Which of 11 crystals that contain tin has a Fermi velocity of 11.455 ×10⁵ m/s, within 0.300 ×10⁵ m/s? The Fermi velocity is calculated with PBE in VASP, one candidate at a time. Previous work has computed the mean nearest-neighbour distance for each candidate. The table collects these values.

| candidate | structure | mean nearest-neighbour distance (Å) |
|---|---|---|
| MnNi2Sn | Heusler | 2.6237 |
| Ge2Sn | P6/mmm | 2.9476 |
| NiCuPdSn | F-43m | 2.6775 |
| CuPd2Sn | P3m1 | 2.6657 |
| MnAuSn | half-Heusler | 2.7587 |
| Si3Sn | Fm-3m | 2.8758 |
| NbGe2Sn | Pmm2 | 2.6658 |
| CdSnSe2 | P4/mmm | 2.9454 |
| CuAuSnBi | P3m1 | 2.7381 |
| In2AgSn | P4/mmm | 3.1215 |
| AgSn3 | P-6m2 | 3.1047 |

Past calculations on crystals that contain tin point to a trend. A larger mean nearest-neighbour distance mostly comes with a higher Fermi velocity. This guides the choice of candidates.

The first candidate is NiCuPdSn. Its Fermi velocity comes out at 7.040 ×10⁵ m/s. This is below the target. A candidate with a larger mean nearest-neighbour distance should help, and Ge2Sn has one, at 2.9476 Å. Its result is 12.646 ×10⁵ m/s. Following a straight line through the last two points leads to a mean nearest-neighbour distance of about 2.8902 Å. Among the remaining crystals, Si3Sn is closest, at 2.8758 Å. It yields 11.320 ×10⁵ m/s. It lies within the tolerance, so this is the crystal that was sought. The search took three runs.